The surface energy of InPt3 (Cu3Au type) was to be brought to 1.731 J/m², within 0.003 J/m², by choice of the thickness of a film with (311) faces. The runs used r2SCAN in the unnamed plane-wave code. The set of settings was fixed in advance at 3.6, 4.8, 6 and 7.2 Å, so runs could be made at these values only.

The run at 3.6 Å came first and gave 1.575 J/m². With the first run already at the end of the available settings and its result too low, only one side was left to search. The run at 4.8 Å followed and gave 1.692 J/m². Still short of the target after a step in the right direction, the search continued to 6 Å. It gave 1.733 J/m². This was close enough to 1.731 J/m², and the search was closed after three runs.